Finding the biaxial strain in the (001) plane that gives a target density for TaGa3 (I4/mmm)

For TaGa3 (I4/mmm), I searched for the biaxial strain in the (001) plane that gives a density of 10.159 g/cm³ within 0.030 g/cm³, using PBE in SIESTA 5.4.2. There are no runs outside -1.2, 0, +1.2 and +2.4 %, so intermediate settings cannot be checked.

I began at +2.4 % and got 9.633 g/cm³. Current result: too low. Stretching a crystal usually lowers its density, so the correction points one way, and +1.2 % is the next run. It gives 9.802 g/cm³. Fitting a line through the last two results puts the target near -1.3 %. I ran the nearest setting, -1.2 %: 10.167 g/cm³. That is within the tolerance of the target, so the search stops here after three runs.